The pressure that brings the lattice parameter c of B2PN (Amm2) to 14.995 Å ± 0.003 Å is sought, using r2SCAN+D3(BJ) in VASP 6.6.1. Runs are possible only at 0, 1, 2 and 3 GPa.

Run 1 is at 0 GPa: 15.049 Å. Pressure usually shortens the lattice parameters. As the value is too high, 2 GPa is the next setting to try. It gives 15.012 Å.

A linear estimate from the last two runs puts the target at about 2.9 GPa. The run at 3 GPa, the closest setting, gives 14.994 Å. With this result inside the tolerance, the search ends. It took three runs.